The question here is which pressure brings the band gap of BPO4 (I-4) to 9.918 eV, within 0.010 eV. I ran HSE06@PBE in GPAW to find it. The crystal structures were relaxed beforehand with PBEsol, not with the method used here. The available runs cover 0, 4, 8 and 16 GPa and nothing in between.

My first calculation is at 4 GPa. It gives 9.663 eV.

The value is too low. With a single run I cannot tell the direction, so I make a second run at 8 GPa, which gives 9.878 eV.

I go further in the same direction, to 16 GPa, and obtain 9.914 eV.

That is within the tolerance, so I ended the search here after three runs.